## Search for a given density among crystals of space group P-3m1

The target is a density of 8.7 g/cm³, within 0.2 g/cm³, among 9 crystals of space group P-3m1. Each candidate is calculated in turn with PBEsol, using VASP.

The table lists the candidates with their known mean atomic masses.

```json
[
  {"candidate": "AlGa2Bi3", "mean atomic mass (u)": 132},
  {"candidate": "Ba3Hf2SnO9", "mean atomic mass (u)": 69},
  {"candidate": "LaCd2Ge2", "mean atomic mass (u)": 102},
  {"candidate": "HfNbC2", "mean atomic mass (u)": 74},
  {"candidate": "InAu3Pd4", "mean atomic mass (u)": 141},
  {"candidate": "Zr4Sn2CN", "mean atomic mass (u)": 79},
  {"candidate": "Ni6Cu2AuSn3", "mean atomic mass (u)": 86},
  {"candidate": "Rb4CuIrC4", "mean atomic mass (u)": 65},
  {"candidate": "Y2ScTl9", "mean atomic mass (u)": 172}
]
```

Earlier results for crystals of space group P-3m1 show that those with a higher mean atomic mass mostly have a higher density. This guides the choice among the candidates. LaCd2Ge2 comes first. Its density is 7.0 g/cm³. Since the result falls short of the target, InAu3Pd4 follows, its mean atomic mass being higher at 141 u. The result is 12.5 g/cm³. With the result too high, AlGa2Bi3 is chosen for its lower mean atomic mass of 132 u. It returns 8.8 g/cm³. Here the crystal that was looked for is found, and no further candidates are needed.